### On the strain along [100] under uniaxial stress needed for a given mean nearest-neighbour distance in AlIn3Sb3As (Pmmm)

Which strain along [100] under uniaxial stress gives AlIn3Sb3As (Pmmm) a mean nearest-neighbour distance of 2.8741 Å, within 0.0008 Å, is determined here by calculations with PBE in VASP. Runs could be performed at -0.8, 0, +0.8 and +1.6 % and at no other settings.

The search begins at +0.8 %, which gives 2.8763 Å. Here the value was too high, and stretching a crystal usually moves its atoms apart. The next setting chosen on that basis was 0 %, giving 2.8724 Å. In the end, none of the available settings is suitable. The target of 2.8741 Å sits between the results of 0 % and +0.8 %, neither of which is close enough. The best available is 0 %, at 2.8724 Å, while linear interpolation points to about +0.35 %.